At what biaxial strain in the (100) plane does the strain normal to the plane of RbYCdN2 (P222) reach 0.193 %, to within 0.030 %? We answer this with calculations using PET-OMAD-S in UPET. Runs are available at -2.4, -1.2, +1.2 and +2.4 % only, so the answer must be sought among these settings.

We begin at +2.4 % and obtain −0.268 %. It is known that a crystal that is stretched in a plane usually gets thinner across it. With the present result too low, that points us towards +1.2 %, and the calculation there gives −0.140 %. Drawing a straight line through the two most recent results, we expect the target near −1.9 %. We therefore run at −2.4 %, the closest setting to hand, and obtain 0.372 %. The straight line through the last pair of points crosses the target at about −1.1 %, so the next run is at −1.2 %, the nearest setting. It yields 0.172 %. That result is close enough to the target of 0.193 %, and the search ends after four runs.